We vary the number of layers for GeSe (Pnma). The goal is a minimum direct gap of 1.374 eV, within 0.008 eV. The calculations use HSE06@PBE in GPAW. The crystal structures were relaxed beforehand with rev-vdW-DF2. The calculations can be done only at 1, 2, 3 and 4 layers.

At 4 layers, the first run gives 1.335 eV. The first run sits at one end of the available settings. Its value is too low. Settings on one side remain to be tried. Next comes 2 layers, with a result of 1.411 eV. The target lies between the results at 2 layers and 4 layers. So the next run is at 3 layers, between the two. It gives 1.370 eV. This result matches 1.374 eV within the tolerance. So the search is complete.